We're searching for the share of N replaced by C that gives Sc2Al3GaN6 (Amm2) a lattice parameter b of 4.292 Å, plus or minus 0.001 Å, by running PBEsol in VASP at several settings. The set of possible runs is limited to 0, 4.17, 8.33 and 16.67 %.

Our first setting is 16.67 %, and it gives 4.276 Å. So the opening run was at the edge of the range, and it gave too low a value. There is no room to go further out, which means every remaining candidate is on one side. We take 4.17 % next and get 4.297 Å. Using a straight line through the two latest runs, we'd expect the target at about 7.1 %. We run the nearest setting, 8.33 %, and get 4.292 Å. So the answer is 8.33 %, where the result is 4.292 Å. It took three runs to get there.